We look for the biaxial strain in the (0001) plane that gives MgMn4S6 (R-3) a maximum atomic spin moment of 2.784 μB, within 0.020 μB. Each run is a PBE calculation in FLEUR. These calculations start from structures that were already relaxed with PBEsol. Runs were possible at a fixed set of settings only. These were -3.6, -2.4, -1.2 and 0 %.

The first run is at 0 %. It gives 3.220 μB.

The first run sat at one end of the range of settings, and its value was too high. That leaves only settings on one side. The next run uses −1.2 %. It gives 3.099 μB.

Fitting a straight line to the last two runs gives about −4.3 %. So the next run is at −3.6 %. It gives 2.779 μB.

This is close enough to the target of 2.784 μB. The search stops after three runs.